Which of 11 films that contain arsenic has an electron affinity of 2.121 eV, within 0.100 eV? The electron affinity is calculated with r2SCAN in the unnamed code, one candidate at a time.

For reference, the band gap of each candidate, known from previous calculations, is tabulated here.

| candidate | crystal structure | film | band gap (eV) |
|---|---|---|---|
| AlGaAsN(11-20) | P3m1 | 7.0 Å | 1.327 |
| Al2In3As5(11-20) | R3m | 6.3 Å | 0.748 |
| Cs4CdAsP(11-20) | R3m | 12.4 Å | 0.720 |
| Be5Sn5As4P6(110) | – | 10 Å, As at the surface | 0.566 |
| AlInBAs3(100) | Imm2 | 3.8 Å | 0.855 |
| SrMg2As2(10-11) | P-3m1 | 16.9 Å | 1.809 |
| GaAlAs2(100) | Pmn2_1 | 6.1 Å | 0.629 |
| KNa2AsO4(100) | I-42m | 5.7 Å | 4.003 |
| GaInBiAs(11-20) | R3m | 13.2 Å | 0.480 |
| Al4Sb3As(11-20) | R3m | 10.7 Å | 0.868 |
| Ba2MgAs2(100) | Cmc2_1 | 9.1 Å | 0.832 |

The selection was guided by earlier results for films that contain arsenic, according to which those with a larger band gap mostly have a smaller electron affinity. The first candidate is Al4Sb3As(11-20). Its electron affinity comes out as 4.308 eV. To bring the value down, SrMg2As2(10-11) is calculated (band gap 1.809 eV, larger): 2.127 eV. With this result the search ends, since this crystal is the one being looked for.